For CuAuGe2 (P-3m1), which biaxial strain in the (10-10) plane gives a density of 9.243 g/cm³, within 0.010 g/cm³? Each run is a PBE calculation in VASP. Runs can be made only at -1, 0, +1 and +2 %. Settings in between cannot be run.

Start at 0 %. Result: 9.392 g/cm³. Because stretching a crystal usually lowers its density and the current value is too high, the next setting to try is +1 %. This yields 9.321 g/cm³.

Draw a straight line through the last two results. It meets the target at roughly +2.1 %. Next run: +2 %, giving 9.245 g/cm³. The target was 9.243 g/cm³. This result is within the tolerance, so the search ends.

Below is every run from the text above, in the order of calculation.

```
strain (%)	density (g/cm³)
0	9.392
1	9.321
2	9.245
```